We determine, with PBE+D3(BJ) in VASP 6.6.1, the share of W replaced by Ta at which W3MoS8 (Cm) attains a lattice parameter c of 5.467 Å to within 0.010 Å. The accessible settings are restricted to 0, 33.3, 66.7 and 100 %.

We begin at 100 % and obtain 5.665 Å.

The first run, at an extreme setting, gave a value too high, so only settings on one side remain. 66.7 % is next and gives 5.611 Å.

Moving further in the same direction, to 33.3 %, yields 5.543 Å.

Continuing beyond the last setting to 0 % gives 5.467 Å.

This meets the target of 5.467 Å within tolerance, ending the search after four runs.